Among 11 crystals that contain platinum, I looked for one with a phonon-limited resistivity at 300 K of 4 μΩ cm to within 1 μΩ cm. The calculations were done with r2SCAN in the unnamed code, one candidate at a time. The table below lists the Fermi velocity for each candidate, taken from earlier calculations.

\begin{tabular}{lrr}
\hline
candidate & structure & mean Fermi velocity (×10⁵ m/s) \\
\hline
PtRh2 & Immm & 4.102 \\
ZnPt3 & Cu3Au type & 4.629 \\
Pt2Ge & I4/mmm & 10.898 \\
PdPt3 & I4/mmm & 3.227 \\
LuPt3 & Cu3Au type & 4.169 \\
ZnPt & P4/mmm & 11.946 \\
CoPtSi & half-Heusler & 6.665 \\
GaAgPtRu & F-43m & 3.775 \\
AlAgPtRu & F-43m & 3.786 \\
PtIrWMo & Pmmm & 5.204 \\
Al2NiPt & Heusler & 8.260 \\
\hline
\end{tabular}

The choice was guided by earlier results for crystals that contain platinum, where those with a higher Fermi velocity mostly had a lower phonon-limited resistivity at 300 K.

I started with PtRh2, which gave 7 μΩ cm. The value is too high, so the next choice was PtIrWMo, whose Fermi velocity is higher at 5.204 ×10⁵ m/s. It came out at 14 μΩ cm. The result for PtIrWMo did not follow the rule of thumb and moved away from the target. The Fermi velocity is clearly not the only thing that matters, so I kept going. Since the result is above the target, I moved to a higher Fermi velocity and took Pt2Ge (10.898 ×10⁵ m/s), which gave 6 μΩ cm. That is too high, so the next candidate has a higher Fermi velocity: ZnPt, with 11.946 ×10⁵ m/s. It gave 3 μΩ cm. Since that is close enough to 4 μΩ cm, this crystal is the one the search was meant to find, and the search ends after four runs.